The question addressed here is which share of S replaced by Te brings the lattice parameter a of Cd3SeS2 (Cm) to 15.77 Å, to within 0.06 Å, and it is answered by a series of SevenNet-l3i5 calculations with SevenNet. Only the settings 0, 25, 50, 75 and 100 % are admissible in the runs, which means that the search proceeds over these values alone.

A first calculation at 75 % gives a value of 16.72 Å. Since the value is too high and a single point cannot indicate which way to proceed, a second run at 100 % follows. It gives 17.01 Å.

The direction of the last step proved wrong, so a run on the other side, at 25 %, follows. It gives 16.07 Å. A straight line through the last two runs reaches the target at about 1 %. The nearest available setting is 0 %, and there the calculation gives 15.78 Å. Since this falls inside the tolerance, the search ends, after four runs in total.